Out of 8 crystals of space group Amm2 that contain phosphorus, which one has a mean nearest-neighbour distance of 2.54 Å (within 0.03 Å)? To find out, we calculated the mean nearest-neighbour distance for the candidates one after the other, using PET-OMAD-S in UPET.

The table below lists the mean atomic mass of each candidate, which we already know.

```json
[
  {"candidate": "K4Ag2AsP", "mean atomic mass (u)": 59.8},
  {"candidate": "In4SbP3", "mean atomic mass (u)": 84.2},
  {"candidate": "TiPN3", "mean atomic mass (u)": 24.2},
  {"candidate": "Al2B2PN3", "mean atomic mass (u)": 18.6},
  {"candidate": "Al4Sb3P", "mean atomic mass (u)": 63.0},
  {"candidate": "In4AsP3", "mean atomic mass (u)": 78.4},
  {"candidate": "Ga2In2SbP3", "mean atomic mass (u)": 73.0},
  {"candidate": "In3BP3N", "mean atomic mass (u)": 57.8}
]
```

To pick candidates, we used a trend from earlier results for crystals of space group Amm2 that contain phosphorus. There, a higher mean atomic mass mostly comes with a larger mean nearest-neighbour distance.

The first candidate is TiPN3, and its mean nearest-neighbour distance comes out as 1.70 Å.

The value is below the target, so we picked Ga2In2SbP3, which has a higher mean atomic mass (73.0 u). Its result is 2.46 Å.

A linear estimate based on the last two results gives a mean atomic mass of about 78.1 u. Of the remaining crystals, In4AsP3 is closest at 78.4 u, and its result is 2.56 Å.

This matches 2.54 Å within the tolerance, so the search is over.